**Which of the crystals that contain nitrogen has the minimum direct gap we need**

I went looking among 8 crystals that contain nitrogen for one with a minimum direct gap of 2.12 eV (tolerance 0.09 eV), running GPAW 26.7.0 with r2SCAN on one candidate after another. The atomic positions and cells were taken from a prior rVV10 relaxation. The mean atomic mass is already known for every candidate, and I list it below.

| candidate | mean atomic mass (u) |
|---|---|
| AlBN2 (P-6m2) | 16.5 |
| GaN (P6_3/mmc) | 41.9 |
| B6SbN5 (R32) | 21.4 |
| AlN (P6_3/mmc) | 20.5 |
| B6PN5 (R32) | 13.8 |
| BN (P-6m2) | 12.4 |
| B6AsN5 (R32) | 17.5 |
| BN (P6_3/mmc) | 12.4 |

From what we already know about crystals that contain nitrogen, a smaller minimum direct gap usually comes with a higher mean atomic mass. That guided the next pick. For B6SbN5, my first calculation, I got 1.29 eV. Too low. Next I took AlBN2, whose mean atomic mass is lower (16.5 u), and got 2.93 eV. A straight line through the last two results puts the target at a mean atomic mass of about 18.9 u. Of the crystals left, B6AsN5 comes nearest (17.5 u), and it gave 2.09 eV. That makes this the crystal I was after, matching 2.12 eV closely enough.